# Biaxial strain in the (100) plane as a route to a target strain normal to the plane in Si2GeO6 (C222)

Which biaxial strain in the (100) plane gives Si2GeO6 (C222) a strain normal to the plane of 3.2 %, within 0.3 %, is determined here by calculations with rigid-ion Morse in LAMMPS. Runs could be performed at -3, -1.5, +1.5 and +3 % and at no other settings.

Starting at -1.5 %, the value obtained is 1.6 %.

Here the value was too low, and a crystal that is stretched in a plane usually gets thinner across it. The next setting chosen on that basis was -3 %, giving 3.2 %.

The result falls within the tolerance, which concluded the search.